# Tuning the minimum direct gap of GaAs (zinc blende) by thickness of a film with (110) faces

My aim in this section is to find the thickness of a film with (110) faces at which GaAs (zinc blende) attains a minimum direct gap of 1.95 eV, to within 0.06 eV. The calculations were done with PBE0@PBE, using GPAW. The geometries come from an earlier relaxation with PBE. Calculations are available only at the following settings: 4.1, 8.1, 12.2 and 16.3 Å.

The first run, at 8.1 Å, gives 2.39 eV. This is too high. Since one run does not tell me in which direction to move, I made a second run at 12.2 Å, which gives 2.09 eV. I continued in the same direction, to 16.3 Å, since the previous step had not gone far enough. The result there is 1.93 eV. This meets the target of 1.95 eV within the tolerance, which concludes the search.